The aim is to find, among 12 copper-doped crystals, one with a substitution energy of 3.00 eV, within 0.20 eV. Candidates are calculated one by one with PBEsol in VASP 6.6.1.

Earlier calculations provide these distances to the site's neighbours for the candidates:

| candidate | crystal structure | defect | mean distance to neighbours (Å) |
|---|---|---|---|
| Mg5ZnO6 | Cmmm | Cu-doped, cell of 48 atoms | 2.130 |
| CoNiO2 | R-3m | Cu-doped, cell of 28 atoms | 1.973 |
| ZnIn2S4 | spinel | Cu-doped, cell of 28 atoms | 2.303 |
| Zn3Hg2Te3S2 | R3m | Cu-doped, cell of 30 atoms | 2.514 |
| MnNiSb | half-Heusler | Cu-doped, cell of 24 atoms | 2.573 |
| AuSb2 | Pa-3 | Cu-doped, cell of 24 atoms | 2.652 |
| Al4Ni3Rh | P4/mmm | Cu-doped, cell of 32 atoms | 2.499 |
| PdTe2 | Pa-3 | Cu-doped, cell of 24 atoms | 2.695 |
| MgZn2O3 | P3m1 | Cu-doped, cell of 24 atoms | 1.984 |
| Al7Co | P2/m | Cu-doped, cell of 32 atoms | 2.784 |
| MgZnO2 | Pmmm | Cu-doped, cell of 48 atoms | 2.127 |
| MgZn3O4 | P3m1 | Cu-doped, cell of 32 atoms | 1.981 |

The choice draws on earlier results for copper-doped crystals: there, a larger distance to the site's neighbours usually comes with a lower substitution energy.

First calculated is Cu-doped Al4Ni3Rh: 0.87 eV. This is too low, so the next candidate has a smaller distance to the site's neighbours: Cu-doped Mg5ZnO6, at 2.130 Å. It gives 5.10 eV. By a linear estimate from the last two results, the target lies near a distance to the site's neighbours of 2.313 Å. The closest candidate left is Cu-doped ZnIn2S4 (2.303 Å), which yields 1.52 eV. The search ends without a match. The results so far and the rule that guided the search indicate that the wanted crystal should have a distance to the site's neighbours between 2.130 Å and 2.303 Å, but no untried candidate falls in that range. The closest result was that of Cu-doped ZnIn2S4, at 1.52 eV.